The task was to find the pressure that brought the effective hole mass of TeBr2 (rutile) to 0.523 mₑ, within 0.040 mₑ. Calculations were done with r2SCAN+D4 in VASP. The available runs covered 0, 1, 2 and 4 GPa and no other settings.

A first run at 0 GPa gave 1.122 mₑ. With the first run at one end of the range and its value too high, the remaining settings all lay on one side. We ran 1 GPa next and obtained 0.687 mₑ.

Moving further in the same direction, we ran at 2 GPa and obtained 0.508 mₑ. That result lay close enough to the target of 0.523 mₑ, so no further runs were made.